Task: among 12 films that contain calcium, find one whose density of states near the Fermi level is 0.458 states/eV per atom, within 0.030 states/eV per atom. The density of states near the Fermi level comes from PBE calculations in VASP 6.6.1, done one at a time. The table below gives the mean nearest-neighbour distance of every candidate, taken from earlier calculations.

```
candidate        crystal structure                    film  mean nearest-neighbour distance (Å)
Ca2ZnSn(010)                  Amm2                   6.5 Å                                2.951
CaMnSi(100)                 P4/nmm                   5.9 Å                                2.564
CaNi2As2(100)               I4/mmm                   6.2 Å                                2.451
CaSn(100)                     Cmcm                   4.8 Å                                3.028
CaAl2Si2(11-20)              P-3m1                   6.2 Å                                2.592
SrCaMg2(11-20)                   –  7 Å, Sr at the surface                                3.326
CaMg(11-20)                   R-3m                   3.7 Å                                3.369
BaCaSi4(11-20)                   –  8 Å, Ba at the surface                                2.626
Ca2LiMg(110)               Heusler                   8.4 Å                                3.335
BaCa2Si3(100)                    –  8 Å, Ca at the surface                                2.824
Ca2MgPdPt(100)                Imm2                   4.3 Å                                2.701
CaSi(001)                     Cmcm                   7.8 Å                                2.749
```

In films that contain calcium, as earlier results show, the density of states near the Fermi level mostly rises with the mean nearest-neighbour distance: a larger mean nearest-neighbour distance goes with a higher density of states near the Fermi level. This guides the search.

First comes BaCa2Si3(100), with a density of states near the Fermi level of 0.672 states/eV per atom.

The value lies above the target, so the next candidate needs a smaller mean nearest-neighbour distance. BaCaSi4(11-20), with 2.626 Å, gives 0.347 states/eV per atom.

Joining the last two results by a straight line suggests a mean nearest-neighbour distance of about 2.694 Å. Ca2MgPdPt(100), at 2.701 Å, is the nearest remaining candidate and gives 0.448 states/eV per atom.

This is the crystal the search was aiming for.